At which pressure does the change in volume per atom of InAu4Sb (F-43m) reach −5.7 %, within 0.2 %? Calculations with SCAN in VASP 6.6.1 answer this question. Runs are restricted to 2, 4, 6 and 8 GPa, and no intermediate settings can be computed.

The search begins at 2 GPa, which gives −1.6 %.
A value that is too high, from a first run at an extreme setting, leaves settings on one side only. Next in line was 6 GPa, which gave −4.5 %.
From a linear estimate through the last two runs, the target lies at about 7.7 GPa. The closest setting, 8 GPa, gives −5.7 %.
Since the result falls within the tolerance of the target, the search ends.

Below, the runs appear in the sequence in which they were carried out.

```
pressure (GPa)  change in volume (%)
2                               −1.6
6                               −4.5
8                               −5.7
```